For ScTaCl8 (P2), I searched for the biaxial strain in the (001) plane that sets its density to 3.31 g/cm³, within 0.01 g/cm³, using PBE+D3(BJ) in GPAW 26.7.0. Only the following settings could be computed: -1, 0, +1 and +2 %.

My first run, at 0 %, gives 3.26 g/cm³.

So far the value was too low. It is well established that stretching a crystal usually lowers its density, so the next setting to try was −1 %, and it gave 3.31 g/cm³. Since this is within the tolerance, there was no need for another run.